Choosing from crystals that contain strontium by formation energy

The question is which of 13 crystals that contain strontium has a formation energy of -0.5139 eV/atom, within 0.1000 eV/atom. The formation energy is calculated with SCAN in VASP, one candidate at a time.

For each candidate, the mean nearest-neighbour distance is known from previous calculations:

<table>
<tr><th>candidate</th><th>structure</th><th>mean nearest-neighbour distance (Å)</th></tr>
<tr><td>BaSrTiNbO6</td><td>F-43m</td><td>2.167</td></tr>
<tr><td>Sr2NiWO6</td><td>Fm-3m</td><td>2.098</td></tr>
<tr><td>SrZrAl2O6</td><td>R32</td><td>1.955</td></tr>
<tr><td>Sr2TaBiO6</td><td>C2/m</td><td>2.126</td></tr>
<tr><td>SrGa2Ir3</td><td>P6/mmm</td><td>2.627</td></tr>
<tr><td>SrHf2CdO6</td><td>Fm-3m</td><td>2.204</td></tr>
<tr><td>Cs3Sr</td><td>Cu3Au type</td><td>5.115</td></tr>
<tr><td>K3Sr</td><td>Cu3Au type</td><td>4.618</td></tr>
<tr><td>Sr4MgZnN4</td><td>Cmmm</td><td>2.164</td></tr>
<tr><td>BaSrZr2O6</td><td>Amm2</td><td>2.237</td></tr>
<tr><td>SrSi2Pb2</td><td>P-3m1</td><td>2.916</td></tr>
<tr><td>SrMg2AlIn</td><td>I4mm</td><td>2.924</td></tr>
<tr><td>Sr2ZrPbO6</td><td>Fm-3m</td><td>2.246</td></tr>
</table>

In earlier results for crystals that contain strontium, the formation energy was mostly higher where the mean nearest-neighbour distance was larger. I took this as the guide for the search.

1. First candidate: SrZrAl2O6, giving -3.3907 eV/atom.
2. The value is too low, so a larger mean nearest-neighbour distance is needed. K3Sr, at 4.618 Å, gives 0.1135 eV/atom.
3. Too high. I moved to a smaller mean nearest-neighbour distance with SrMg2AlIn (2.924 Å), which gives -0.3014 eV/atom.
4. A straight line through the last two results puts the target at a mean nearest-neighbour distance of about 2.056 Å. Of those left, Sr2NiWO6 comes nearest (2.098 Å), and it gives -2.6846 eV/atom.
5. The last two results give a linear estimate of about 2.850 Å for the mean nearest-neighbour distance. Among the remaining candidates, SrSi2Pb2 is nearest at 2.916 Å. It gives -0.0115 eV/atom.
6. A linear estimate through the last two results puts the mean nearest-neighbour distance at about 2.762 Å. The nearest remaining crystal, SrGa2Ir3 at 2.627 Å, gives -0.5330 eV/atom.

So this crystal is the one that was wanted, and no further candidates need to be checked.